Which of 10 crystals that contain gallium has a formation energy of −0.408 eV/atom, within 0.030 eV/atom? We calculated the formation energy with PBEsol in VASP, one candidate at a time.

We list below the mean nearest-neighbour distance of each candidate. The values come from earlier calculations.

| candidate | mean nearest-neighbour distance (Å) |
|---|---|
| AlGa4Sb4As (Cm) | 2.5753 |
| Al2GaInS6 (Pm) | 2.2578 |
| GaInS3 (I4/mcm) | 2.4437 |
| Ga2InBi2P (I-4m2) | 2.6166 |
| Al3Ga2As4P (I-4m2) | 2.4326 |
| Zn3Ga2Ag3 (Amm2) | 2.7382 |
| Al2Ga3InN6 (Cm) | 1.9288 |
| Al3GaSb2As2 (Pmm2) | 2.5271 |
| GaCdSbSe (R3m) | 2.5564 |
| Y3GaCdS7 (P6_3) | 2.4941 |

For crystals that contain gallium, earlier results show that the formation energy is mostly higher where the mean nearest-neighbour distance is larger. The search made use of this.

1. For Al2Ga3InN6, the first candidate, the formation energy is −0.781 eV/atom.
2. The result falls short of the target. Al2GaInS6, with its larger mean nearest-neighbour distance of 2.2578 Å, gives −0.795 eV/atom.
3. Al2GaInS6 does not follow the rule of thumb, since its result lies further from the target. The mean nearest-neighbour distance is not the only factor. To raise the result, we chose Al3Ga2As4P, whose mean nearest-neighbour distance is larger (2.4326 Å). This gives −0.405 eV/atom.

It is therefore the crystal we were looking for. The search took three runs.